## A search among crystals of space group F-43m for a given Young's modulus

Target: a Young's modulus of 96.3 GPa, within 5.0 GPa. Candidates: 10 crystals of space group F-43m. Method: rigid-ion Morse in LAMMPS, one candidate per run. Earlier calculations give the volume per atom of each candidate:

| candidate | volume per atom (Å³) |
|---|---|
| MgAl4CoO8 | 9.379 |
| CaCr4CoO8 | 11.423 |
| TiNi4SiO8 | 10.056 |
| TiSiO4 | 20.018 |
| CaMgCr4O8 | 11.428 |
| Mg4TiSnO8 | 11.229 |
| GeSnO4 | 24.675 |
| BaSrZrGeO6 | 12.953 |
| SiGeO4 | 18.863 |
| ZnCr4CoO8 | 10.483 |

This trend holds for crystals of space group F-43m in earlier results: a larger volume per atom mostly means a lower Young's modulus. It guides the next choice. We start with MgAl4CoO8. It gives 216.9 GPa. This is too high, so a crystal with a larger volume per atom is next: SiGeO4, with 18.863 Å³. It gives 110.9 GPa. The last two results suggest, by a linear estimate, a volume per atom of about 20.169 Å³. TiSiO4 is closest among those left, at 20.018 Å³. It yields 93.4 GPa. This crystal matches the target of 96.3 GPa. No further candidates are needed.